### Pressure needed to reach a target elastic constant C12 in K (bcc)

The task is to find the pressure at which K (bcc) has an elastic constant C12 of 15.39 GPa, to within 0.90 GPa. The calculations use PBE in Quantum ESPRESSO. For this question, results exist at 0, 2, 4 and 6 GPa only.

The search starts at 0 GPa, and the value there is 3.76 GPa. Run one used an extreme setting and fell short of the target. With only one direction left to try, 4 GPa came next and gave 15.76 GPa. Since this lies within the tolerance, the search is finished. If one interpolates between the calculated points, 15.39 GPa itself would be reached near 3.88 GPa.